Search over pressure for the density of V2AlC (P6_3/mmc)

For V2AlC (P6_3/mmc), the pressure giving a density of 5.27 g/cm³, within 0.02 g/cm³, was sought. The runs used PET-MAD-S 1.6 in UPET. Runs were available for 0, 3, 6, 9 and 12 GPa, and only for these.

A first run was made at 0 GPa. It gave 4.94 g/cm³. The value so far was too low. Because pressure raises the density, the next run used 3 GPa, which gave 5.03 g/cm³.

From the last two runs, a linear estimate placed the target near 11.0 GPa. Since 12 GPa was the closest available setting, it was used, giving 5.28 g/cm³. This lay close enough to 5.27 g/cm³, and the search was ended after three runs.